Target: a density of 3.02 g/cm³ (tolerance 0.01 g/cm³) for MgGeP2 (I-42d), adjusted through the biaxial strain in the (100) plane. Method: LDA, GPAW. The computed settings are restricted to -2, -1, 0, +1 and +2 %.

The search starts at -1 %, with a result of 3.10 g/cm³. The result is too high. The side of the next step is fixed by the fact that stretching a crystal usually lowers its density, and the run at +1 % gave 3.04 g/cm³. A straight line through the last two runs reaches the target at about +1.7 %. The nearest available setting is +2 %, which gives 3.02 g/cm³. The deviation from the target of 3.02 g/cm³ is within the tolerance, and the search ends after three runs.